The 11 crystals that contain zinc are searched for a volume per atom of 20.186 Å³, within 0.800 Å³, by calculating one candidate at a time with PET-OMat-S in UPET. Each candidate's mean atomic mass is known beforehand and listed below.

```
candidate	structure	mean atomic mass (u)
Zn4As2S	P4/mmm	63.35
ZnMo3N	Pm-3m	73.45
MgZnTe2	Cm	86.22
CaZnSi2O6	C2/c	25.76
K4ZnAs2	R-3m	53.09
ZnRu3N	Pm-3m	76.52
Zn3HgSe4	P-4m2	89.08
MgZnF4	P-42_1m	27.61
MnZnSe2	P-3m1	69.56
MgZn3Cd4Te5Se3	Pm	96.56
ZnCo2S4	spinel	44.50
```

Among crystals that contain zinc, those with a higher mean atomic mass have mostly had a larger volume per atom in earlier results, and the choice of candidates follows this. For MgZn3Cd4Te5Se3, the first candidate, the volume per atom is 30.915 Å³. This is too high, so a crystal with a lower mean atomic mass comes next: MnZnSe2, with 69.56 u. It gives 19.856 Å³. The value falls inside the tolerance, so the search stops with this crystal.